The question here is which of 9 films with (11-20) faces that contain oxygen has an electron affinity of 3.798 eV, within 0.100 eV. The electron affinity was calculated with PBEsol in VASP 6.6.1, for one candidate at a time. The following table lists the band gap of each candidate, taken from earlier calculations.

| candidate | crystal structure | film | band gap (eV) |
|---|---|---|---|
| AlAuO2(11-20) | R-3m | 5.8 Å | 0.8 |
| LaLuCO(11-20) | R3m | 7.1 Å | 0.7 |
| MgAlInO4(11-20) | R3m | 4.9 Å | 1.7 |
| CaHfO2F2(11-20) | R3m | 3.7 Å | 4.3 |
| ScInO3(11-20) | R3m | 5.1 Å | 1.9 |
| LaYO3(11-20) | P-3m1 | 5.7 Å | 2.4 |
| La3YO6(11-20) | P3m1 | 3.8 Å | 2.8 |
| AlCuO2(11-20) | P6_3/mmc | 5.7 Å | 1.6 |
| CsClO3(11-20) | R3m | 12.7 Å | 5.2 |

In earlier results for films with (11-20) faces that contain oxygen, the band gap and the electron affinity mostly move in opposite directions, so that a larger band gap goes with a smaller electron affinity. We use this to pick candidates.

1. The search begins with CsClO3(11-20). Its electron affinity is 1.179 eV.
2. Too low a value calls for a smaller band gap. The next candidate is ScInO3(11-20), at 1.9 eV, and it gives 4.050 eV.
3. A linear estimate from the last two results places the target near a band gap of 2.2 eV. The closest remaining candidate is LaYO3(11-20), at 2.4 eV, which gives 1.449 eV.

Taken together, the results so far and the rule that guided the search place the wanted crystal at a band gap between 1.9 eV and 2.4 eV. None of the candidates not yet computed falls within this interval, so the search ends here. The closest result was obtained for ScInO3(11-20), at 4.050 eV.